Target: a volume per atom of 10.77 Å³ for TaNbP2 (C2), to within 0.20 Å³. Variable: share of P replaced by N. Calculations: PBEsol, VASP. Calculations are available only at 0, 33.3, 66.7, 83.3 and 100 %.

Run 1: 33.3 %, result 13.97 Å³. Too high, and with a single point the direction is undetermined. A second run at 83.3 % yields 11.50 Å³. A straight line through the last two runs reaches the target at about 98 %. The nearest available setting is 100 %, which gives 10.65 Å³. The deviation from the target 10.77 Å³ is within the tolerance, so the search stops here.